Among 11 films that contain sulfur, which has an ionisation energy of 5.78 eV, within 0.04 eV? To find out, we calculated the ionisation energy of one candidate at a time with LDA in CP2K 2026.2. We did not relax the structures again. They had already been relaxed with PBE. From earlier calculations, the band gap of each candidate is known. We list these values here.

```
candidate          crystal structure    film  band gap (eV)
ZnCd3Se2S2(010)                   Cm  10.4 Å            1.3
InAgS2(11-20)                   R-3m   7.6 Å            2.4
Mg6Te2SeS3(10-10)               P31m  19.2 Å            2.0
In2Te2S(010)                      Cm   4.3 Å            1.5
GaCuSeS(010)                      Cc   3.9 Å            1.9
Ge5Te4S(010)                      Cm   6.2 Å            0.7
PbS(10-10)                    P6_3mc   7.1 Å            0.7
Na2S(010)                       Pnma   8.6 Å            1.7
ZnS(11-20)                       R3m   7.7 Å            2.4
Zn4TeSeS2(010)                    Cm   8.1 Å            1.9
BiSbTe2S(010)                   C2/m   8.4 Å            0.8
```

In earlier results for films that contain sulfur, the band gap and the ionisation energy mostly rise together, so that a larger band gap goes with a higher ionisation energy. We use this to pick candidates.

Starting with InAgS2(11-20), we obtain an ionisation energy of 6.62 eV. Since the result is too high, we moved to a smaller band gap and calculated In2Te2S(010) (1.5 eV), obtaining 5.49 eV. A linear estimate from the last two results places the target near a band gap of 1.7 eV. The closest remaining candidate is Na2S(010), at 1.7 eV, which gives 4.19 eV. Here the rule of thumb does not hold: Na2S(010) moves the result away from the target. Other factors besides the band gap evidently matter, and the search continues. Since the result is too low, we moved to a larger band gap and calculated Mg6Te2SeS3(10-10) (2.0 eV), obtaining 6.11 eV. This is too high, so the next candidate should have a smaller band gap. We chose GaCuSeS(010), with a band gap of 1.9 eV, which gives 5.80 eV. With this result, the crystal is identified after five runs.